### Finding the strain along [001] under uniaxial stress that gives Ni3Cu3Sn2 (Pm) the desired mean nearest-neighbour distance

This section follows a search for the strain along [001] under uniaxial stress that brings the mean nearest-neighbour distance of Ni3Cu3Sn2 (Pm) to 2.554 Å, with a tolerance of 0.001 Å, based on PBE runs in VASP. Runs are available at -3, -2, -1 and 0 % and at no other settings, which means the setting in question can only be one of these.

At 0 %, the first value obtained is 2.579 Å. It is known that stretching a crystal usually moves its atoms apart. With the current value too high, this pointed the search toward −1 %, and the run there gave 2.574 Å. The result moved toward the target without reaching it, so the search goes on to −2 %, where the value is 2.567 Å. A linear estimate from the last two results places the target near −3.9 %. The closest setting available is −3 %, where the value is 2.554 Å. That is close enough to 2.554 Å to fall within the tolerance, and no further runs were needed.